Task: among 13 crystals of space group Cc, find one with a formation energy of -2.634 eV/atom, within 0.100 eV/atom. Method: r2SCAN. Program: GPAW. One candidate per run.

The table gives the known mean atomic mass of each candidate.

```
candidate   mean atomic mass (u)
Pd3PtSi3Ge                    84
GaInS3                        56
SiO2                          20
ZnSnAsP                       72
TiMoN2                        43
SiGeSnTe6                    109
Si3Ge3N8                      30
Al3Sb2As                      67
WMoN2                         77
SiGeO4                        27
Zn4Se3S                       66
AgHgBiS3                     102
AlCuSeS                       50
```

Earlier results for crystals of space group Cc show a trend. Those with a higher mean atomic mass mostly have a higher formation energy. This guides the choice of candidates.

1. Run 1 is for Si3Ge3N8. It gives -0.681 eV/atom.
2. The last result is too high, so the search moves to a lower mean atomic mass. SiO2 (20 u) gives -2.925 eV/atom.
3. A straight line through the last two results puts the target at a mean atomic mass of about 21 u. Closest among those left is SiGeO4 (27 u), which gives -2.292 eV/atom.

Search ended. Based on the results so far and the search rule, the wanted crystal should have a mean atomic mass between 20 u and 27 u. No untried candidate lies in this range. The closest result was that of SiO2, with -2.925 eV/atom.